To identify a crystal with an electron affinity of 3.81 eV (tolerance 0.06 eV) among 12 films with (11-20) faces, candidates were calculated sequentially with RPBE in GPAW. The input structures were relaxed with PBEsol prior to this work.

Values of band gap for each candidate, from earlier calculations, are listed below.

| candidate | crystal structure | film | band gap (eV) |
|---|---|---|---|
| GaInAsN(11-20) | P3m1 | 3.6 Å | 1.444 |
| SnGeSiC(11-20) | P3m1 | 7.4 Å | 0.323 |
| GaAlP2(11-20) | R3m | 5.8 Å | 0.504 |
| Sc2Al5Ga3N10(11-20) | – | 8 Å, Sc at the surface | 2.307 |
| AlGa2AsP2(11-20) | P3m1 | 5.9 Å | 0.404 |
| Si2GeSn(11-20) | P3m1 | 8.1 Å, H-capped | 1.428 |
| ZnHgS2(11-20) | P3m1 | 7.9 Å | 1.699 |
| CdSe(11-20) | wurtzite | 10.8 Å | 1.559 |
| Al5Ga3In2N10(11-20) | – | 8 Å, In at the surface | 1.425 |
| MgZnSe2(11-20) | R3m | 8.2 Å | 2.440 |
| In3AsP2(11-20) | P3m1 | 8.4 Å | 1.235 |
| LiTaO3(11-20) | R3c | 7.7 Å | 2.987 |

Among films with (11-20) faces, a larger band gap has mostly been found together with a smaller electron affinity in earlier results. This trend is used to select candidates.

First run: Al5Ga3In2N10(11-20), with an electron affinity of 3.63 eV.

Too low. Moving to a smaller band gap, the next run is In3AsP2(11-20) (band gap 1.235 eV), with a result of 3.81 eV.

In3AsP2(11-20) meets the target with 3.81 eV, after two runs.